This search looked for the biaxial strain in the (001) plane that brought the mean nearest-neighbour distance of Hf3Nb2O10 (I4/mmm) to 2.1675 Å, with a tolerance of 0.0020 Å, using PBEsol in VASP. Only the settings -2.4, -1.2, 0, +1.2 and +2.4 % were available for the runs.

A first calculation was made at −1.2 %. The result was 2.1439 Å. The current value was too low, and stretching a crystal usually moves its atoms apart. Accordingly, 0 % was chosen as the next setting. Its run gave 2.1562 Å.

The last two runs, joined by a straight line, pointed to about +1.1 %. At +1.2 %, the closest available setting, the result was 2.1686 Å. The tolerance was met at this point, and the search ended.

All runs were recorded in the following table in the sequence in which they were made.

| strain (%) | mean nearest-neighbour distance (Å) |
|---|---|
| −1.2 | 2.1439 |
| 0 | 2.1562 |
| 1.2 | 2.1686 |